**Finding the biaxial strain in the (0001) plane that gives La2SO2 (P-3m1) the wanted minimum direct gap**

The goal is to find the biaxial strain in the (0001) plane at which the minimum direct gap for La2SO2 (P-3m1) comes to 3.460 eV, within 0.007 eV. I ran PW91 calculations in Quantum ESPRESSO at several settings. The atomic positions and cells were relaxed with PBEsol first, and the calculations here were run on those structures. The calculations can only be done at 0, +1.5, +3 and +4.5 %. Any answer has to come from that set.

First run: 0 %, giving 3.297 eV. Since the first run used an extreme setting and its value was too low, the search can only move one way from there. The next run, with +1.5 %, gave 3.375 eV.

A straight-line fit to the last two runs points to about +3.1 %. The nearest setting is +3 %, with a result of 3.440 eV. The value moved towards the target without reaching it, so +4.5 %, further along, is next. It comes out at 3.457 eV. That's within the tolerance, so the search is done.